We searched 11 crystals of four elements for one with a formation energy of -0.665 eV/atom, to within 0.100 eV/atom. Candidates were calculated one after the other with PBEsol in VASP. Below, the candidates are listed together with their volume per atom from earlier calculations.

\begin{tabular}{lr}
\hline
candidate & volume per atom (Å³) \\
\hline
Sr4Zr3HfO12 (P4/m) & 13.67 \\
SrHfPb2O6 (Fm-3m) & 16.17 \\
Mg2Cd2TeS3 (P3m1) & 25.85 \\
TaPb2BiO6 (Amm2) & 16.64 \\
NbVCN (R3m) & 9.78 \\
In2Ag2Au3Sn3 (Pm) & 21.99 \\
Sr2ZnWO6 (I4/m) & 12.42 \\
Sr2NbRuO6 (I4/m) & 12.36 \\
Al2Ga3InAs6 (P31m) & 23.61 \\
GaIn4BSb6 (Cm) & 30.43 \\
In4SbAsP2 (P-42m) & 28.29 \\
\hline
\end{tabular}

In earlier results for crystals of four elements, the volume per atom and the formation energy mostly rise together, so that a larger volume per atom goes with a higher formation energy. We use this to pick candidates. We started with Sr2ZnWO6, which gives -2.556 eV/atom. The result falls short of the target, which points to a crystal with a larger volume per atom. For Mg2Cd2TeS3, with 25.85 Å³, the value is -0.891 eV/atom. From the last two results, a straight line suggests a volume per atom of about 27.67 Å³. The nearest candidate still available is In4SbAsP2, with 28.29 Å³, and its result is -0.133 eV/atom. After three runs, the search was stopped without a match. Read together with the selection rule, the computed values point to a volume per atom between 25.85 Å³ and 28.29 Å³, but none of the remaining candidates lies in that range. Of all results, that of Mg2Cd2TeS3 came closest, at -0.891 eV/atom.